### Determination of the strain along [0001] under uniaxial stress at which Si3Ge (P3m1) attains a specified minimum optical phonon frequency

This entry determines, by calculations with PBE in GPAW, the strain along [0001] under uniaxial stress that brings the minimum optical phonon frequency of Si3Ge (P3m1) to 82.49 cm⁻¹ within 0.60 cm⁻¹. Results can be obtained at -1.6, -0.8, 0, +0.8 and +1.6 % and at no other setting.

At 0 %, the starting point, the result is 86.70 cm⁻¹.
The result lies above the target. To learn which way to go, a second calculation is made at -0.8 %, giving 83.84 cm⁻¹.
Further along in the same direction, at -1.6 %, the result is 80.64 cm⁻¹.
No available setting meets the target. Settings -1.6 % and -0.8 % are adjacent and bracket 82.49 cm⁻¹, yet both miss it by more than the tolerance. The nearer result, 83.84 cm⁻¹, comes from -0.8 %, and a straight line between the two results crosses the target at roughly -1.14 %.